Selection of a crystal from crystals with the half-Heusler structure for a set effective hole mass

To identify which of 8 crystals with the half-Heusler structure had an effective hole mass of 0.308 mₑ within 0.020 mₑ, the candidates were calculated individually with LDA in PySCF. Structural relaxation had been carried out separately, with r2SCAN, prior to these calculations.

The table below gives the minimum direct gap of every candidate, as known from previous calculations.

| candidate | minimum direct gap (eV) |
|---|---|
| ZrSO | 1.43 |
| HfRhP | 0.81 |
| NbInPt | 0.56 |
| ZrPdGe | 1.21 |
| HfPdGe | 1.46 |
| TiPdGe | 1.48 |
| TaIrGe | 1.77 |
| NbTlPt | 0.72 |

Earlier work on crystals with the half-Heusler structure had shown a general tendency for a larger minimum direct gap to accompany a larger effective hole mass, and the search followed this tendency. The first candidate was ZrSO, whose effective hole mass came out as 0.578 mₑ. As the value exceeded the target, the next candidate was HfRhP, whose minimum direct gap was smaller at 0.81 eV. The result was 0.322 mₑ. This crystal satisfied the requirement of 0.308 mₑ, and the search closed after two runs.